We want the density of TiN (rock salt) to be 5.35 g/cm³, within 0.01 g/cm³, and vary the biaxial strain in the (110) plane to get there. The calculations use MEAM in LAMMPS. The available settings are -0.5, 0, +0.5 and +1 %. Runs at other values are not possible.

Starting at +0.5 %, the value comes out as 5.31 g/cm³.

Current value: too low. Because stretching a crystal usually lowers its density, the search moves toward 0 %. Result: 5.35 g/cm³. The result falls within the tolerance. No further runs are needed.